We look for a crystal with a band gap of 2.96 eV within 0.20 eV among 11 crystals with the zinc-blende structure. Each candidate gets its own r2SCAN calculation in VASP. Each candidate comes with a known mean atomic mass, listed below.

```
candidate,mean atomic mass (u)
GaIn,92.3
KCl,37.3
SiSe,53.5
MgTe,76.0
CdS,72.2
NaF,21.0
CuI,95.2
NbSb,107.3
NaI,74.9
PbTe,167.4
ZnSe,72.2
```

To choose candidates, we use a trend from earlier results: among crystals with the zinc-blende structure, a higher mean atomic mass mostly comes with a smaller band gap.

The search begins with NaF and obtains 6.27 eV. The result exceeds the target. Next comes MgTe, whose mean atomic mass is higher at 76.0 u, and it yields 3.09 eV. With this the target 2.96 eV is reached, and this crystal is our answer. The search uses two runs.